The aim of this numerical experiment is to find, among 12 films with (11-20) faces, one whose ionisation energy is 5.76 eV within 0.10 eV. The ionisation energy is calculated with HSE06@PBE in GPAW, one candidate at a time. All calculations start from crystal structures that had been relaxed beforehand with PBE.

Earlier calculations provide the band gap for every candidate, and these values are collected in the table below.

| candidate | crystal structure | film | band gap (eV) |
|---|---|---|---|
| Mg2SeS(11-20) | R3m | 4.1 Å | 4.16 |
| LiNbO3(11-20) | R3c | 7.8 Å | 4.92 |
| MgCd2Te3(11-20) | P3m1 | 4.7 Å | 2.88 |
| AlBN2(11-20) | P3m1 | 7.2 Å | 3.63 |
| LaAgO2(11-20) | R-3m | 5.8 Å | 3.48 |
| HgAs2O6(11-20) | P-31m | 9.9 Å | 3.16 |
| K3BrCl2(11-20) | P-6m2 | 6.7 Å | 5.07 |
| KBiS2(11-20) | R-3m | 8.3 Å | 2.72 |
| GaInAsP(11-20) | R3m | 4.1 Å | 2.39 |
| AlH3(11-20) | R-3c | 4.5 Å | 4.13 |
| Ga2O3(11-20) | R-3 | 7.6 Å | 3.58 |
| CdS(11-20) | wurtzite | 6.3 Å | 2.86 |

Among films with (11-20) faces, a larger band gap has in earlier results mostly gone together with a higher ionisation energy. The search uses this to decide which candidate to try. The calculation for CdS(11-20), the first candidate, yields 6.76 eV. To bring the value down toward the target, a crystal with a smaller band gap is chosen next: GaInAsP(11-20), at 2.39 eV, which gives 5.74 eV. Since the value falls inside the tolerance, the search ends here with this crystal as the one sought.